We look for the biaxial strain in the (100) plane at which ZrHfTi2Si8 (Pm) has a mean nearest-neighbour distance of 2.5337 Å, within 0.0010 Å. The runs use r2SCAN in VASP. The available settings are -1.6, -0.8, 0, +0.8 and +1.6 %. No other settings can be run.

Starting at +1.6 % yields 2.5369 Å.

The current value is too high, and stretching a crystal usually moves its atoms apart. We therefore try +0.8 % and get 2.5297 Å. Between +0.8 % and +1.6 % there is no further setting to try. Their results enclose the target of 2.5337 Å, yet neither meets the tolerance. The best is +1.6 %, at 2.5369 Å. A linear estimate puts the target at about +1.24 %.